We seek the strain along [0001] under uniaxial stress that brings the minimum direct gap of NaN3 (R-3m) to 5.65 eV, within 0.01 eV, using mBJ calculations in VASP. All structures were first relaxed with r2SCAN. The admissible settings are 0, +1, +2 and +3 %, and no others.

The first run is at 0 % and gives 5.71 eV.

Since the first run already sat at an end of the range and came out too high, every remaining candidate lies on one side of it. Next: +2 %. Result: 5.65 eV. The result lies within the tolerance around the target 5.65 eV. The search stops after two runs.